## Matching a target mean nearest-neighbour distance within crystals of space group R-3c

I search 12 crystals of space group R-3c for a mean nearest-neighbour distance of 1.9486 Å ± 0.0100 Å, calculating one candidate after another with rigid-ion Morse in LAMMPS 22 Jul 2025. For guidance, here is the mean atomic mass of each candidate, known beforehand.

<table>
<tr><th>candidate</th><th>mean atomic mass (u)</th></tr>
<tr><td>ScAlO3</td><td>24.0</td></tr>
<tr><td>GdAlO3</td><td>46.4</td></tr>
<tr><td>Fe2O3</td><td>31.9</td></tr>
<tr><td>BaSnO3</td><td>60.8</td></tr>
<tr><td>Ba4ZrO6</td><td>67.0</td></tr>
<tr><td>Cr2O3</td><td>30.4</td></tr>
<tr><td>Ca3TiNiO6</td><td>29.3</td></tr>
<tr><td>SrSnO3</td><td>50.9</td></tr>
<tr><td>MgTiO3</td><td>24.0</td></tr>
<tr><td>Sc2O3</td><td>27.6</td></tr>
<tr><td>Al2O3</td><td>20.4</td></tr>
<tr><td>Sr4ZrO6</td><td>48.9</td></tr>
</table>

Guide for the choice: in earlier results for crystals of space group R-3c, crystals with a higher mean atomic mass have mostly had a larger mean nearest-neighbour distance. The search begins with Ba4ZrO6, with a mean nearest-neighbour distance of 2.3460 Å. The result is above the target. Next is Cr2O3, whose mean atomic mass is lower at 30.4 u. It gives 1.9436 Å. It matches the target of 1.9486 Å, and I stop after two runs.